To see at which share of Mo replaced by W NbMo2 (CdI2 type) attains a density of states near the Fermi level of 0.499 states/eV per atom, within 0.005 states/eV per atom, we run a sequence of calculations with PBE in VASP 6.6.1. We should keep in mind that runs can only be made at the following settings: 0, 25, 50, 75 and 100 %.

A first run at 75 % yields 0.520 states/eV per atom. That is too high, and from one run we cannot tell which way to go. So we try 100 % as well, which gives 0.499 states/eV per atom. This is within the tolerance, and the search is complete after two runs.